For Mg2Sn (antifluorite), we search for the pressure that gives a volume per atom of 26.47 Å³ within 0.05 Å³. The runs use PBEsol in CP2K. Calculations are available only at 0, 0.5, 1 and 1.5 GPa.

We start at 0 GPa. This gives 26.78 Å³.
Because pressure lowers the volume per atom, a result that is too high points to 1 GPa. That setting gives 26.14 Å³.
A straight line through the last two runs reaches the target at about 0.48 GPa. The nearest available setting is 0.5 GPa. It gives 26.45 Å³.
This is within the tolerance of the target, so the search stops.

A full list of the runs, in order, is given below.

| pressure (GPa) | volume per atom (Å³) |
|---|---|
| 0 | 26.78 |
| 1 | 26.14 |
| 0.5 | 26.45 |